### Adjusting biaxial strain in the (001) plane to reach a chosen minimum direct gap in Li2PdH4 (I4/mmm)

This search looks for the biaxial strain in the (001) plane at which Li2PdH4 (I4/mmm) reaches a minimum direct gap of 2.089 eV, within 0.004 eV. I ran the calculations with PBE in VASP. Only the settings -3, -1.5, 0, +1.5 and +3 % are open to me for calculations.

At +3 %, the first result was 2.032 eV. I started at the end of the available range and got a value that was too low. That leaves only the settings on one side, and I continued with 0 %, which gave 2.065 eV.

From a straight line through the last two runs I expected the target near -2.2 %. The run at -1.5 %, the nearest setting, gave 2.087 eV. The result lies within the tolerance of the target, so no further runs are needed.